Crystals that contain cadmium with a prescribed bulk modulus

Calculations with MACE-MPA-0 in MACE 0.3.16, one candidate at a time, are to find which of 14 crystals that contain cadmium has a bulk modulus of 103.0 GPa within 3.0 GPa. The following table gives, for each candidate, the formation energy obtained in earlier calculations.

<table>
<tr><th>candidate</th><th>structure</th><th>formation energy (eV/atom)</th></tr>
<tr><td>Na6CdSn2</td><td>C2/m</td><td>-0.1759</td></tr>
<tr><td>Mg2Cd2TeS3</td><td>P3m1</td><td>-0.9422</td></tr>
<tr><td>CaAlCdSi2</td><td>P3m1</td><td>-0.1499</td></tr>
<tr><td>Mg3CdO4</td><td>P-4m2</td><td>-2.3300</td></tr>
<tr><td>CaCdC2O6</td><td>P2_1/c</td><td>-1.9705</td></tr>
<tr><td>MgAl3GaCdO8</td><td>R3m</td><td>-2.6286</td></tr>
<tr><td>Al2Cd3O6</td><td>R3m</td><td>-1.8698</td></tr>
<tr><td>Cd4SiSnO8</td><td>I-4</td><td>-1.6389</td></tr>
<tr><td>Cd2SnO4</td><td>Imma</td><td>-1.4772</td></tr>
<tr><td>Cd4HgSe2S3</td><td>R3m</td><td>-0.5420</td></tr>
<tr><td>MgZnCdTeSe2</td><td>Cmc2_1</td><td>-0.8020</td></tr>
<tr><td>MgZn2CdS4</td><td>P3m1</td><td>-0.9037</td></tr>
<tr><td>ZnCdHgSe3</td><td>P3m1</td><td>-0.4983</td></tr>
<tr><td>Mg2ZnCd3O6</td><td>Cm</td><td>-1.7387</td></tr>
</table>

For crystals that contain cadmium, earlier results show that a higher formation energy mostly goes with a lower bulk modulus, and this guides the choice. The calculation for Mg2Cd2TeS3, taken first, yields 45.0 GPa. This result is too low, so a crystal with a lower formation energy is taken next: CaCdC2O6, with a formation energy of -1.9705 eV/atom. It gives 75.5 GPa. The result is too low, which points to a lower formation energy. The next candidate is therefore MgAl3GaCdO8, with a formation energy of -2.6286 eV/atom, and it gives 168.5 GPa. The last two results, joined by a straight line, point to a formation energy of about -2.1651 eV/atom. Of the remaining crystals, Mg3CdO4, with -2.3300 eV/atom, is closest and gives 101.1 GPa. With this value inside the tolerance, the search is complete after four runs.